## The band gap of AlGaO3 (R3m) as a function of biaxial strain in the (0001) plane

Calculations with HSE06@PBE in GPAW 26.7.0 are used to find the biaxial strain in the (0001) plane at which the band gap of AlGaO3 (R3m) comes to 4.020 eV, to within 0.020 eV. Structural relaxation had been performed separately, with rev-vdW-DF2, before the values reported here were computed. Calculations are available only at 0, +0.5, +1 and +1.5 %.

Starting at +1 %, the calculation gives 3.745 eV. Since the result falls short of the target and the direction of the dependence is not yet known, a further run follows at +1.5 %. The result there is 4.016 eV. This lies within the tolerance, and no further runs are required.